# Effective hole mass among crystals that contain gallium

In this part we want to find which of 12 crystals that contain gallium has an effective hole mass of 0.303 mₑ, within 0.040 mₑ. The effective hole mass is calculated for one candidate at a time with PBE+D3 in CP2K 2026.2. The geometries were relaxed first, using PBE+D3(BJ), and then kept fixed for these calculations. Here are the minimum direct gaps of all the candidates, as found in earlier calculations.

```
candidate    structure  minimum direct gap (eV)
GaInSeS            R3m                    0.758
GaInSe2            R3m                    0.318
Al3Ga5Se8         P3m1                    1.189
Ga3InSe4          P3m1                    0.508
Ga3InS4           P3m1                    1.181
Ca3Ga2Cl2O5     I4/mmm                    3.349
Ga5In3TeSe7         Cm                    0.443
GaSe             P-6m2                    0.729
GaIn3Se4            Pm                    0.330
Ga3InSe4            Cm                    0.529
Ga8Te3Se3S2         Cm                    0.595
GaAgBr4           C2/m                    1.217
```

For crystals that contain gallium, a larger minimum direct gap usually goes along with a larger effective hole mass, based on earlier results. This helped us choose the next candidate.

1. We started with Ca3Ga2Cl2O5, which gives 1.413 mₑ.
2. The result is too high. Al3Ga5Se8, with a minimum direct gap of 1.189 eV, is a candidate with a smaller minimum direct gap, and it gives 0.299 mₑ.

So this is the crystal we were looking for.